At which pressure does the lattice parameter a of Ni2HN (P-4m2) hit 2.58 Å, within 0.01 Å? We find out by running PBEsol calculations in GPAW 26.7.0. For this study, runs are limited to 0, 4, 8 and 16 GPa, with nothing in between.

Our first run is at 0 GPa. It comes out at 2.62 Å.

So far the result is too high. We know that pressure usually shortens the lattice parameters, so that points to 8 GPa as the next setting. It gives 2.58 Å. Close enough to the target of 2.58 Å, so we are done after two runs.